# Which thickness of a film with (100) faces brings LiGeBO4 (I-4) to the wanted ionisation energy

You wanted to know at which thickness of a film with (100) faces LiGeBO4 (I-4) has an ionisation energy of 7.525 eV, to within 0.010 eV. I ran LDA in VASP 6.6.1 at several settings to find out. The crystal structures were relaxed with PBE before these calculations. Only 4.6, 6.8, 9.1 and 11.4 Å are available as settings for these runs.

The first run, at 4.6 Å, gave 7.252 eV. Because the starting run was at the edge of the settings and fell short, the candidates narrowed to one side. Running 6.8 Å gave 7.470 eV. Right direction, not far enough. Going on to 11.4 Å gave 7.523 eV. Since that falls inside the tolerance, no further runs were needed. In total it took three runs.

All of the runs above are collected here in the order I ran them.

```
thickness (Å)	ionisation energy (eV)
4.6	7.252
6.8	7.470
11.4	7.523
```